### Steering CoNi2Cu6Pt3 (Pmm2) towards a target mean nearest-neighbour distance through the biaxial strain in the (100) plane

At what biaxial strain in the (100) plane does the mean nearest-neighbour distance of CoNi2Cu6Pt3 (Pmm2) reach 2.5609 Å, to within 0.0040 Å? Calculations with PBEsol in VASP answer the question. Any answer has to come from a short list, since runs are available at -2.4, -1.2, 0, +1.2 and +2.4 % and nowhere in between.

At 0 %, the starting point, the result is 2.5388 Å. So far the value is too low. Since stretching a crystal usually moves its atoms apart, the next setting to try is +2.4 %, which gives 2.5709 Å.

A straight line through the last two runs reaches the target at about +1.7 %. The nearest available setting is +1.2 %, which gives 2.5582 Å. That is within the tolerance, so the search stops here.

The table that follows brings together every run mentioned so far, in the order in which it was made.

| strain (%) | mean nearest-neighbour distance (Å) |
|---|---|
| 0 | 2.5388 |
| 2.4 | 2.5709 |
| 1.2 | 2.5582 |